Calculations with VASP 6.6.1, using PBE, are performed candidate by candidate in order to find which of 10 crystals that contain gallium has a minimum direct gap of 1.995 eV, within 0.080 eV. The mean nearest-neighbour distance of every candidate is already known from previous calculations. The values are as follows.

| candidate | structure | mean nearest-neighbour distance (Å) |
|---|---|---|
| Sc2GaInN4 | P3m1 | 2.0673 |
| YGa3N4 | R-3m | 2.2054 |
| Ga2InN3 | Immm | 2.1395 |
| AlGaO3 | R32 | 1.9142 |
| Al3Ga3AsP5 | P1 | 2.3887 |
| Ga2In2SiO8 | C2/m | 1.8678 |
| ScTa2GaO8 | Imm2 | 1.9874 |
| AlGaAu2S4 | I-4 | 2.3514 |
| Ga3In5O12 | P1 | 2.0405 |
| Sc2GaN3 | C2/m | 2.2080 |

In earlier results for crystals that contain gallium, the mean nearest-neighbour distances and minimum direct gaps have mostly moved in opposite directions, a larger mean nearest-neighbour distance usually meaning a smaller minimum direct gap. The selection follows this pattern.

The calculation for Ga3In5O12, the first candidate, yields 1.204 eV.

To raise the result, a candidate with a smaller mean nearest-neighbour distance is needed, and AlGaO3 (1.9142 Å) is calculated next, giving 3.864 eV.

A straight line through the last two results puts the target at a mean nearest-neighbour distance of about 2.0029 Å. Of the remaining candidates, ScTa2GaO8 comes nearest (1.9874 Å), and it gives 2.385 eV.

With three runs completed, the search has to be left unresolved. Its guiding rule and the results to date would place the mean nearest-neighbour distance of the wanted crystal between 1.9874 Å and 2.0405 Å, a window that none of the candidates not yet tried occupies. The nearest approach was ScTa2GaO8's 2.385 eV.